### Matching a target Young's modulus within crystals that contain tin

I want to find which of 15 crystals that contain tin has a Young's modulus of 181 GPa, within 6 GPa. I calculate the Young's modulus one candidate at a time with PET-OMat-S in UPET. I list the volume per atom of each candidate here, as known from earlier calculations.

```
candidate            volume per atom (Å³)
InPdSn2 (P-3m1)                      24.9
ZnNiSn2 (P-3m1)                      19.7
Ag2WSnO6 (R-3)                       12.5
Ge2SnPb2C (I-4m2)                    27.3
LaSn3 (Cu3Au type)                   27.9
Mg4SnTeSe4 (R3m)                     23.4
NiAg2Sn (P3m1)                       18.1
Sr4Sn2BiSbP4 (I4mm)                  29.7
ZrWSn2Se4S4 (C2/m)                   26.1
Co2Pt2SnSb (R3m)                     19.0
Sn6SbAs3 (R-3m)                      32.7
Ni3Cu2AuSn2 (Pm)                     14.4
Cr6GeSn (P-6m2)                      13.3
HfSn2N4 (Pm)                         16.6
Ni3Sn2BiSb (Cm)                      19.1
```

Earlier results for crystals that contain tin show that those with a larger volume per atom mostly have a lower Young's modulus. I use this to guide the choice. Starting with Co2Pt2SnSb, I obtain a Young's modulus of 29 GPa. The value falls short, so the next candidate is Ag2WSnO6, with the smaller volume per atom of 12.5 Å³. I get 183 GPa. The result is close enough to 181 GPa, which makes this the crystal I was after.